## Searching films with (001) faces for a target net spin moment per atom

The aim was to find, among 14 films with (001) faces, a crystal with a net spin moment per atom of 1.18 μB within 0.07 μB. Calculations used PBEsol in the unnamed plane-wave code, one candidate after another.

The candidates and their mean nearest-neighbour distance, taken from earlier calculations, are given below.

```
candidate,crystal structure,film,mean nearest-neighbour distance (Å)
GaMo4S8(001),F-43m,14.5 Å,2.309
SrVPbO4(001),–,"13 Å, Pb at the surface",2.102
CuWO4(001),P2/c,5.0 Å,1.795
CoCu(001),P2/m,12.1 Å,2.406
Ba2CuP2O8(001),–,"13 Å, O at the surface",1.736
EuO(001),rock salt,9.9 Å,2.396
FeCo3(001),–,"14 Å, Fe at the surface",2.436
MnGaFeAs(001),P2_1,4.7 Å,2.438
Ti2VO5(001),–,"10 Å, V at the surface",1.867
ZrTiAg(001),–,"12 Å, Ti at the surface",2.852
CoRh(001),C2/m,7.9 Å,2.488
VFeMoB4(001),–,"12 Å, V at the surface",1.941
FeMoSi2(001),P2_1,14.0 Å,2.343
AlCo2Cu(001),C2/c,4.1 Å,2.396
```

For films with (001) faces, earlier results show that the net spin moment per atom is mostly larger where the mean nearest-neighbour distance is larger. The search made use of this. FeMoSi2(001) was calculated first. It gives 0.25 μB. The value is too low. The next candidate, CoRh(001), has a larger mean nearest-neighbour distance of 2.488 Å and gives 1.23 μB. The result is within the tolerance, so the search ends with this crystal after two runs.